At which biaxial strain in the (001) plane does the density of TaNb3As2P2 (Cm) come to 8.132 g/cm³, within a tolerance of 0.020 g/cm³? Calculations with PET-OMat-S, carried out in UPET, are used to answer this. Runs were possible at -2, -1, 0, +1 and +2 % only, and the discussion below is confined to these settings.

The first calculation, at 0 %, gives 8.218 g/cm³.

At +1 %, the calculation gives 8.125 g/cm³. This setting was selected because the preceding value was too high and because stretching a crystal usually lowers its density. This lies within the tolerance, and the search therefore ends after two runs.